A target longitudinal speed of sound among crystals that contain tellurium

The goal is a crystal with a longitudinal speed of sound of 3.93 km/s, within 0.06 km/s. The candidates are 12 crystals that contain tellurium. We compute them one after another with PET-OMat-S in UPET.

For each candidate, the volume per atom is known from previous calculations. These values are shown below.

```
candidate             volume per atom (Å³)
TiWSnTe6 (Cm)                         29.1
Zn4TeSe2S (P1)                        24.2
Cd2SnTe2Se (P-3m1)                    28.3
Zr3Te2Se (Cmcm)                       22.9
MgMnTeSe (Pmm2)                       29.5
Li4Al2Ga2Te5Se3 (P1)                  27.9
CdSnTeS (P4/mmm)                      27.2
Ag4TeS5 (I4/m)                        19.7
CrCuTe2 (P4/mmm)                      22.1
MgBe4CdTe6 (P3)                       26.6
NbVTe5 (Amm2)                         35.0
TiPdTe4 (P-3m1)                       27.0
```

Previous results on crystals that contain tellurium indicate that the longitudinal speed of sound is mostly lower where the volume per atom is larger. The search relies on this trend.

The search begins with Cd2SnTe2Se. Its longitudinal speed of sound is 3.33 km/s.

The result is too low. We therefore pick a crystal with a smaller volume per atom: Zn4TeSe2S, at 24.2 Å³. It gives 4.19 km/s.

By a linear estimate, the target corresponds to a volume per atom of about 25.4 Å³. MgBe4CdTe6, at 26.6 Å³, is the nearest remaining choice. It yields 3.95 km/s.

The search is complete after three runs, as this crystal meets the target within the tolerance.